The question is which strain along [001] under uniaxial stress brings the transverse strain of Al4Sb2AsP (Cm) to 0.85 %, within 0.08 %. It is answered by PBEsol calculations carried out with VASP 6.6.1. Runs are available at -3, -1.5, +1.5 and +3 % and at no intermediate or further settings.

The run at +1.5 % is the first and gives -0.39 %. Because a crystal that is stretched in one direction usually shrinks across it, a value that is too low indicates which side to search. The next setting was -1.5 %, and the result was 0.40 %. A straight line through the last two runs reaches the target at about -3.2 %. The nearest available setting is -3 %, which gives 0.83 %. This meets the target within the tolerance. The search stops here, with three runs made in total.

The following table gives every run described above, in the order performed.

```
strain (%)  transverse strain (%)
1.5                         -0.39
-1.5                         0.40
-3                           0.83
```